For YS (rock salt), the pressure is to reach -6.1 GPa, within 0.8 GPa. The volume per atom needed for this is found with LDA calculations in the unnamed code. The calculations cover only the settings 18.588, 19.104, 20.137, 20.653, 21.169 and 21.685 Å³.

Starting at 20.137 Å³, the value is -1.4 GPa.

So far the value is too high. It is known that a smaller volume means a higher pressure. The search therefore moves to 21.169 Å³, which gives -6.0 GPa.

This meets the target of -6.1 GPa within the tolerance. The search is complete.